The question here is at which strain along [0001] under uniaxial stress the minimum direct gap of GaInAsP (P3m1) comes within 0.007 eV of 1.013 eV. I answered it with HSE06@PBE calculations in GPAW 26.7.0. The structures used here were relaxed beforehand with PBEsol. I can only run the calculation at the following settings: 0, +0.75, +1.5 and +2.25 %.

The first run, at +2.25 %, gives 0.877 eV. The first run was at an extreme setting and gave a value that was too low. Only settings on one side of it remain, so I continued with +0.75 %, which gives 0.981 eV.

Drawing a straight line through the last two points puts the target at about +0.29 %. At 0 %, the closest available setting, the result is 1.016 eV. I accepted this value, since it lies within the tolerance, and made no further runs.